There are 13 crystals that contain zirconium to choose from, and the target is a mean nearest-neighbour distance of 1.970 Å, within 0.030 Å. Each candidate gets its own PBEsol calculation in GPAW.

For every candidate, the mean atomic mass is known in advance, as follows.

```
candidate      structure  mean atomic mass (u)
ZrHfSi2SeS          P4mm                    73
BaSrZrSnO6          Pmmm                    53
Zr3Hf3N8            R-3m                    66
ZrHfH4              R-3m                    46
ZrNb2             I4/mmm                    92
Zr2W                Cmmm                   122
Ba3Zr3Sn2C2        P-4m2                    95
ZrHf2GeO8          I-42m                    54
ZrCu2WO6             R-3                    50
ZrTi3CrN5             Cm                    36
ZrCr2        cubic Laves                    65
ZrTaSi4             F222                    64
Zr2Al             I4/mcm                    70
```

A useful pattern holds for crystals that contain zirconium in earlier results: a higher mean atomic mass mostly comes with a larger mean nearest-neighbour distance. First up is Zr3Hf3N8, with a result of 2.113 Å. Above the target, then. Next in line is ZrHf2GeO8, chosen for its lower mean atomic mass of 54 u, and it gives 1.949 Å. Finally, ZrHf2GeO8 hits the mark with 1.949 Å, and no further runs are needed.